## Adjusting strain along [1-100] under uniaxial stress to reach a set density for GaAlAs2 (R3m)

Question: at which strain along [1-100] under uniaxial stress does the density of GaAlAs2 (R3m) reach 4.46 g/cm³, within 0.01 g/cm³? Answered by calculations with GFN1-xTB in tblite. The calculations can be done at -3, -1.5, 0, +1.5 and +3 % and at no other settings.

The first calculation, at −3 %, yields 4.54 g/cm³. Value too high at this point. Because stretching a crystal usually lowers its density, the correction points toward −1.5 %. Run at −1.5 %: 4.51 g/cm³. From a linear estimate through the last two points, the target lies at about +1.0 %. The nearest setting available is +1.5 %, which gives 4.46 g/cm³. The target was 4.46 g/cm³, and this result is within tolerance. Done.